## Target lattice parameter a among crystals with the rock-salt structure

It is to be determined which of 12 crystals with the rock-salt structure reaches a lattice parameter a of 6.156 Å, with a tolerance of 0.080 Å. The calculations are run one candidate at a time in VASP 6.6.1, with r2SCAN+rVV10. The table below gives the known mean atomic mass of every candidate.

| candidate | mean atomic mass (u) |
|---|---|
| GeC | 42.3 |
| YS | 60.5 |
| CsH | 67.0 |
| ScBi | 127.0 |
| NaBr | 51.4 |
| NbP | 61.9 |
| LiBr | 43.4 |
| YSb | 105.3 |
| KBr | 59.5 |
| MoN | 55.0 |
| CoO | 37.5 |
| ZrS | 61.6 |

Previous calculations on crystals with the rock-salt structure mostly show a larger lattice parameter a for those with a higher mean atomic mass. The search was guided accordingly. First, ZrS is tried, giving 5.213 Å. Too low a value is found, so the search moves to a higher mean atomic mass. For YSb, with 105.3 u, 6.192 Å is obtained. With this, the sought crystal is found, and no further candidates were calculated.